**Zn4S3O (Cm): choice of biaxial strain in the (010) plane for a target volume per atom**

PET-OMAD-S calculations in UPET are used to find the biaxial strain in the (010) plane that gives Zn4S3O (Cm) a volume per atom of 17.439 Å³. A result within 0.050 Å³ counts as a match. The settings that can be computed are -2.4, -1.2, 0, +1.2 and +2.4 %.

The first run, at 0 %, gives 17.179 Å³. The value so far is too low. It is known that stretching a crystal usually gives it more volume. The next setting is therefore +1.2 %. It gives 17.423 Å³. The search ends here, after two runs. The result is within the tolerance.